### Adjusting the isotropic strain until MgB2 (P6/mmm) has the wanted volume per atom

I search for the isotropic strain that gives MgB2 (P6/mmm) a volume per atom of 9.48 Å³, within 0.06 Å³. The runs use PBEsol in the unnamed plane-wave code. Keep in mind that the setup allows -2.5, -1.5, -1, -0.5, 0, +1, +1.5, +2, +2.5 and +3 % and nothing else.

The first run, at -1 %, gives 9.20 Å³.
The value so far is too low. Since a stretched lattice has more volume per atom, I move to +1 %, which gives 9.77 Å³.
A straight line through the last two results points to about -0.02 %. I run 0 %, the closest setting available, and it gives 9.48 Å³.
This meets the target 9.48 Å³ within the tolerance, so no further runs are needed.